Adjusting the volume per atom of CdTe (zinc blende) by biaxial strain in the (001) plane

At which biaxial strain in the (001) plane does CdTe (zinc blende) have a volume per atom of 34.2 Å³, within 0.1 Å³? Calculations with Stillinger-Weber in LAMMPS provide the answer. The calculations can only be run at the following settings: -1.5, -0.75, 0, +0.75 and +1.5 %.

We start at +1.5 % and obtain 35.0 Å³. Our current result is too high. We know from physics that stretching a crystal usually gives it more volume. This points to 0 % as the next setting, and the calculation gives 34.4 Å³. A linear estimate based on the last two runs places the target at roughly −0.50 %. At −0.75 %, the closest setting we can use, the result is 34.1 Å³. This is within the tolerance of the target, so the search ends here.